To settle which strain along [11-20] under uniaxial stress yields a density of 6.99 g/cm³ for CdPbSe2 (P6_3mc), within 0.01 g/cm³, a series of LDA calculations was run in SIESTA. Because runs can only be performed at -4.5, -3, -1.5 and 0 %, the question comes down to choosing among these settings.

To begin with, a run at 0 % gives 6.87 g/cm³. It is known that stretching a crystal usually lowers its density. Since the value found so far is too low, the search shifts accordingly to -1.5 %, where the result is 6.90 g/cm³. That moved in the right direction without quite getting there, and a run further on at -3 % gives 6.94 g/cm³. Fitting a straight line to the last two points puts the target near -4.9 %. At -4.5 %, the nearest setting available, the result is 6.99 g/cm³. With that, the target of 6.99 g/cm³ is met within the tolerance, and four runs turned out to be enough.